Calculations with GPAW 26.7.0 at the HSE06@PBE level are applied to 9 films that contain lead, one at a time, to find a crystal whose ionisation energy is 4.883 eV within 0.050 eV. Before these calculations, all structures were relaxed using PBEsol.

The table below lists the band gap of each candidate, taken from earlier calculations.

```
candidate,crystal structure,film,band gap (eV)
MgPbO2(100),P4/nmm,8.0 Å,2.81
Pb2TeS(11-20),P3m1,4.3 Å,1.63
Mg2PbSe3(001),–,"9 Å, Mg at the surface",0.85
Pb2SeS(11-20),P3m1,7.6 Å,2.11
Pb5TeSe4(100),C2/m,18.9 Å,0.93
Cd2PbS3(100),Imm2,4.2 Å,3.39
Pb5TeS4(110),I4/m,20.1 Å,1.03
CaPbS2(11-20),R-3m,6.1 Å,0.98
PbTe(110),rock salt,4.6 Å,1.50
```

For films that contain lead, earlier results show that the band gap and the ionisation energy mostly rise together, with a larger band gap usually coinciding with a higher ionisation energy, and the search made use of this.

1. Beginning with Pb5TeSe4(100), one obtains an ionisation energy of 4.753 eV.
2. Too low a result leads next to CaPbS2(11-20), whose band gap of 0.98 eV is larger, and the calculation gives 4.253 eV.
3. Against expectation, CaPbS2(11-20) takes the search further from the target, showing that the band gap does not account for everything. Since the target is undershot, the next candidate is Pb2TeS(11-20), whose band gap is larger at 1.63 eV, and it returns 5.078 eV.
4. Drawing a straight line through the two most recent results places the target at a band gap of roughly 1.48 eV, which leads to PbTe(110) (1.50 eV) and a result of 4.850 eV.

As this result meets the target within the tolerance, this crystal is the one being looked for, and the search was complete after four runs.